The question addressed is which share of Si replaced by Ge brings the volume per atom of ZnSiN2 (R-3m) to 8.37 Å³, within 0.04 Å³. Answers are obtained from LDA calculations carried out in CP2K 2026.2. Within this study, a crystal can be evaluated at 0, 33.3, 66.7 and 100 % only.

Starting at 100 %, one obtains 9.23 Å³. The initial calculation was made at an extreme setting and produced a value above the target. This leaves only settings on one side, and the search proceeds to 66.7 %, for which the result is 8.95 Å³. The previous step went the right way without going far enough. A run at 0 %, beyond it, yields 8.36 Å³. This is within the tolerance around the target, and no further runs are needed. The search required three runs in total. An interpolation between runs places the exact value of 8.37 Å³ at approximately 1.1 %.